# Screening crystals that contain hafnium for a target bulk modulus

Among 14 crystals that contain hafnium, which reaches a bulk modulus of 109.1 GPa to within 7.0 GPa? UPET calculations with PET-OMat-S, one candidate at a time, will tell.

The candidates and their mean nearest-neighbour distances, as obtained in earlier calculations:

| candidate | mean nearest-neighbour distance (Å) |
|---|---|
| HfTiNbMoO8 (P2) | 1.9945 |
| Hf2Ta2NbCN4 (Cm) | 2.1789 |
| Hf4NbN5 (I4/mmm) | 2.2347 |
| HfTiV2Mo8 (Pmm2) | 2.7366 |
| Ba2HfSe2S2 (I4/mmm) | 2.7724 |
| HfNiPt2Si4 (Pm) | 2.4401 |
| Zr3Hf (Cu3Au type) | 3.1929 |
| HfTi2VSi4 (Pmmm) | 2.5838 |
| ZrHf5N8 (I-4) | 2.0575 |
| Zr3Hf2Pb (P-6m2) | 3.1421 |
| HfTiAg (I4mm) | 2.8938 |
| ZrHf2Si3N8 (P1) | 1.8083 |
| HfCo2WSi2 (Pmc2_1) | 2.3911 |
| HfNiGe (half-Heusler) | 2.5317 |

Guide for the choice: in earlier results for crystals that contain hafnium, the bulk modulus was mostly lower where the mean nearest-neighbour distance was larger.

Starting with HfTiV2Mo8, the bulk modulus comes out at 189.6 GPa. Too high, so next comes a crystal with a larger mean nearest-neighbour distance: Zr3Hf, at 3.1929 Å. It gives 86.0 GPa. A straight line through the last two results puts the target at a mean nearest-neighbour distance of about 3.0912 Å. Nearest among the rest is Zr3Hf2Pb (3.1421 Å), which gives 93.4 GPa. Below the target. Next is HfTiAg, whose mean nearest-neighbour distance is smaller at 2.8938 Å, with a result of 105.2 GPa. This is the crystal that was looked for. Total: four runs.